### Setting the work function of TaCu (R-3m) by variation of thickness of a film with (11-20) faces

Target for this series: a work function of 3.761 eV for TaCu (R-3m), within 0.005 eV, by adjusting the thickness of a film with (11-20) faces. Calculations are done with PBE in GPAW. Calculations could be carried out only at the following settings: 5.6, 7, 8.4 and 9.8 Å.

Starting at 8.4 Å, the calculation yielded 3.746 eV. The value falls short of the target, and one run alone does not indicate the direction. A second run at 9.8 Å gave 3.764 eV. The result agrees with the target of 3.761 eV within the tolerance, so no further runs are needed. The search took two runs.